We seek the strain along [001] under uniaxial stress at which AlIn3N4 (C2/m) has a volume per atom of 11.666 Å³, to within 0.006 Å³, and determine it with PET-OMAD-S calculations in UPET. Only a discrete set of settings can be examined here, namely -1, 0, +1 and +2 %.

At 0 %, the starting point, the result is 11.581 Å³. It helps here to recall that stretching a crystal usually gives it more volume. The value obtained so far is too low, so the next run uses +1 %, on the side this indicates, and yields 11.624 Å³. A linear estimate from the last two runs places the target near +2.0 %. We take the nearest available setting, +2 %, and obtain 11.670 Å³. This lies within the tolerance of the target, so the search ends after three runs.